The task is to determine at which biaxial strain in the (001) plane the in-plane stress of AlP (zinc blende) comes to -1.284 GPa within 0.100 GPa. Each run is a PBEsol calculation in GPAW. Only the settings -1, -0.5, +0.5 and +1 % are open to calculation, so the search proceeds over this list alone.

At -0.5 %, the starting point, the result is -0.636 GPa.
At this stage the value is too high. It is known that more stretching needs more tensile stress, and so the setting -1 % should bring the value closer to the target. The run gives -1.294 GPa.
This is within the tolerance of the target, so the search ends here.